Among 13 tantalum vacancies, I looked for one with a defect formation energy of 5.0 eV (within 0.1 eV), calculating the candidates one after another with r2SCAN in VASP 6.6.1.

Earlier calculations already give the outward shift of the neighbours for every candidate, as listed here:

<table>
<tr><th>candidate</th><th>crystal structure</th><th>defect</th><th>mean outward shift of neighbours (Å)</th></tr>
<tr><td>Ta2Nb2CN3</td><td>P3m1</td><td>Ta vacancy (next to 6 N), cell of 31 atoms</td><td>0.092</td></tr>
<tr><td>Ta3Nb2C5</td><td>C2/m</td><td>Ta vacancy (site 2 of 2), cell of 29 atoms</td><td>0.053</td></tr>
<tr><td>TaWC2</td><td>Pmm2</td><td>Ta vacancy, cell of 31 atoms</td><td>0.148</td></tr>
<tr><td>Ta3Al5</td><td>P4/mmm</td><td>Ta vacancy (site 1 of 3), cell of 31 atoms</td><td>-0.017</td></tr>
<tr><td>Ta3AlC2</td><td>P6_3/mmc</td><td>Ta vacancy (3-fold site), cell of 47 atoms</td><td>0.002</td></tr>
<tr><td>TaVC2</td><td>R-3m</td><td>Ta vacancy, cell of 27 atoms</td><td>0.015</td></tr>
<tr><td>TaNbP2</td><td>Cm</td><td>Ta vacancy (site 3 of 3), cell of 35 atoms</td><td>-0.025</td></tr>
<tr><td>TiTaNb2C4</td><td>P2/m</td><td>Ta vacancy, cell of 31 atoms</td><td>0.059</td></tr>
<tr><td>Ta5Ge3</td><td>I4/mcm</td><td>Ta vacancy (11-fold site), cell of 31 atoms</td><td>-0.051</td></tr>
<tr><td>Ta8C5</td><td>R-3m</td><td>Ta vacancy (3-fold site), cell of 25 atoms</td><td>0.025</td></tr>
<tr><td>TaMoS4</td><td>–</td><td>Ta vacancy, sheet, cell of 35 atoms</td><td>0.042</td></tr>
<tr><td>Ta2W2Si5Ge3</td><td>Pm</td><td>Ta vacancy (next to 3 Ge and 7 Si), cell of 23 atoms</td><td>-0.064</td></tr>
<tr><td>TaCoW2</td><td>F-43m</td><td>Ta vacancy, cell of 31 atoms</td><td>-0.022</td></tr>
</table>

In earlier results for tantalum vacancies, those with a larger outward shift of the neighbours have mostly had a higher defect formation energy as well, and this guides the choice here.

The search begins with the Ta vacancy in Ta3Nb2C5, for which the defect formation energy is 3.7 eV.

The result is too low, so a crystal whose outward shift of the neighbours is larger comes next. That is the Ta vacancy in Ta2Nb2CN3 (0.092 Å), which gives 3.7 eV.

As the result lies below the target, the search continues with the Ta vacancy in TaWC2, where the outward shift of the neighbours is larger at 0.148 Å, and obtains 5.0 eV.

That matches the target of 5.0 eV, and the search ends after three runs.